## Tuning the density of AlGa3In3Sb7 (R3m) by strain along [0001] under uniaxial stress

For AlGa3In3Sb7 (R3m), the strain along [0001] under uniaxial stress that gives a density of 5.14 g/cm³, within 0.01 g/cm³, is sought with LAK calculations in VASP. Available settings for runs: -3, -2, -1 and 0 %, and none in between.

At 0 %, the result is 5.05 g/cm³. It is known that stretching a crystal usually lowers its density. With the current value too low, the next setting is −2 %, giving 5.11 g/cm³. The last two runs, joined by a straight line, point to about −3.0 %. −3 % is the closest available and gives 5.14 g/cm³. That meets the target of 5.14 g/cm³ within tolerance. The search stops here, after three runs.